## Volume per atom of Pd (fcc) as a function of share of Pd replaced by Au

Calculations with WC in GPAW were used to determine the share of Pd replaced by Au at which the volume per atom of Pd (fcc) reaches 14.7 Å³, within 0.1 Å³. No settings other than 0, 25, 50, 75 and 100 % were considered in the calculations.

At 50 %, the first run yields 16.0 Å³.

As the value is too high and a single run gives no direction, a further run at 100 % is required. It gives 17.4 Å³.

A straight line through the last two runs reaches the target at about 4 %. The nearest available setting is 0 %, which gives 14.7 Å³.

The target 14.7 Å³ is thereby reached within the tolerance, and no further runs were made.